The aim is to identify which of 10 crystals of space group Imm2 that contain antimony has a maximum zone-centre phonon frequency without LO shift of 281 cm⁻¹ within 9 cm⁻¹. Candidates are calculated one after another with MACE-MPA-0 in MACE.

For each candidate, the volume per atom obtained in earlier calculations is shown below.

```
candidate   volume per atom (Å³)
In3SbPN                   25.057
Ga3Sb2N                   22.639
Al3B2Sb4As                23.718
Al2GaSb2As                27.658
AlB2Sb3                   21.586
Ga5SbP4                   22.392
AlIn2SbP2                 27.338
GaIn2Sb2P                 30.498
BaSrSb                    40.685
Ga3In2Sb5                 32.196
```

In earlier results for crystals of space group Imm2 that contain antimony, the maximum zone-centre phonon frequency without LO shift is mostly lower when the volume per atom is larger. The selection of candidates is based on this. The search starts with AlIn2SbP2, which gives 363 cm⁻¹. A larger volume per atom is sought in the next candidate because the last result lies above the target. This leads to Ga3In2Sb5, with 32.196 Å³, which gives 196 cm⁻¹. A linear estimate from the last two results places the target near a volume per atom of 29.723 Å³. The closest remaining candidate is GaIn2Sb2P, at 30.498 Å³, which yields 293 cm⁻¹. The search was ended at this stage. According to the guiding rule and the values computed so far, a volume per atom between 30.498 Å³ and 32.196 Å³ would be required. None of the untried candidates has a volume per atom in that range. The closest value, 293 cm⁻¹, was obtained for GaIn2Sb2P.